This part of the data set records a search for the biaxial strain in the (001) plane that brings the band gap of LaTaO4 (Cmc2_1) to 3.72 eV, to within 0.01 eV, using calculations with PBE in Quantum ESPRESSO 7.5. Calculations in this data set can be run only at -3.6, -2.4, -1.2 and 0 %, and no intermediate settings are available.

The initial run is made at -3.6 % and gives 3.74 eV.

The search began at one end of the settings, where the result turned out too high. Only one direction was left open after that, and the following run, at -2.4 %, gave 3.72 eV.

That result lies close enough to the target of 3.72 eV, and no further runs were needed.